Of 12 crystals of space group I-4, we looked for one with a band gap of 4.270 eV to within 0.200 eV, calculating the band gap with r2SCAN in the unnamed code for one candidate at a time. Earlier calculations had given the formation energy for every candidate, as listed below.

```
candidate	formation energy (eV/atom)
Li2InBS4	-1.019
NaCdAgSiS4	-0.819
CuAg2PS4	-0.315
K2GaInS4	-1.178
CsSb4F13	-2.590
Cd2SiGeAs4	-0.182
ScSbO4	-2.192
ScTaVAlO8	-2.983
InAu2BS4	-0.290
AlGaAg2Se4	-0.641
AlGaTe5	-0.349
MgBeSi2As4	-0.317
```

In earlier results for crystals of space group I-4, the band gap was mostly smaller when the formation energy was higher. The candidates were chosen with this in mind. For the first candidate, MgBeSi2As4, the band gap came out as 1.476 eV. This was too low, so the next candidate had a lower formation energy: CsSb4F13, at -2.590 eV/atom. It gave 5.221 eV. Following a straight line through the last two points to a formation energy of about -2.013 eV/atom, we chose ScSbO4 (-2.192 eV/atom). The result was 4.361 eV. This was the crystal the search had been looking for, found after three runs.